# Search over pressure for the wanted minimum direct gap of Pb5Te2SeS2 (I4mm)

We want the pressure at which the minimum direct gap of Pb5Te2SeS2 (I4mm) comes to 0.313 eV, give or take 0.010 eV, and we are finding it with PBEsol in Quantum ESPRESSO. Runs are only possible at 0, 0.5, 1, 1.5 and 2 GPa.

The first run, at 0 GPa, gives 0.458 eV. A value that is too high from the very end of the range narrows things down to one side. Our next run therefore used 0.5 GPa, and it returned 0.389 eV.

From the last two points, a straight line hits the target at roughly 1.05 GPa. The closest setting on offer is 1 GPa, with a result of 0.320 eV. This is close enough to the target of 0.313 eV, and we stop after three runs.

Here are all the runs so far, in the order they were made.

| pressure (GPa) | minimum direct gap (eV) |
|---|---|
| 0 | 0.458 |
| 0.5 | 0.389 |
| 1 | 0.320 |